This search identifies, among 11 crystals of space group Fm-3m, a crystal whose elastic constant C11 equals 202.42 GPa within 7.00 GPa, calculating one candidate at a time (PET-OMAD-S, UPET). The formation energy of each candidate is known from earlier calculations, as listed below.

| candidate | formation energy (eV/atom) |
|---|---|
| Sr6BiAsN2 | −0.9485 |
| MgAg6Cl8 | −0.7180 |
| Na6CdBr8 | −1.5279 |
| Ta3Nb | 0.0039 |
| LaMg3 | −0.0760 |
| Cs2SeBr6 | −1.1219 |
| Ba2SbPS6 | −0.9282 |
| Rb2SeBr6 | −1.0720 |
| Sr6BiSbN2 | −0.9848 |
| K2SeBr6 | −1.0388 |
| LiPt7 | −0.2484 |

Among crystals of space group Fm-3m, a higher formation energy has mostly gone with a higher elastic constant C11 in earlier results, and this guides the search.

We start with Ba2SbPS6, whose elastic constant C11 comes out as 134.93 GPa.

The result falls short of the target. Next is MgAg6Cl8, with a higher formation energy of −0.7180 eV/atom, which yields 64.52 GPa.

MgAg6Cl8 departs from the expected trend, moving away from the target. Factors beyond the formation energy matter, and the search continues. To raise the result, the next candidate has a higher formation energy: LaMg3 at −0.0760 eV/atom, yielding 45.56 GPa.

The step to LaMg3 went the wrong way, showing that the formation energy is not all that counts. We continue. Since the value lies below the target, we turn to Ta3Nb, whose formation energy is higher at 0.0039 eV/atom. It gives 197.63 GPa.

This is the crystal sought, found after four runs.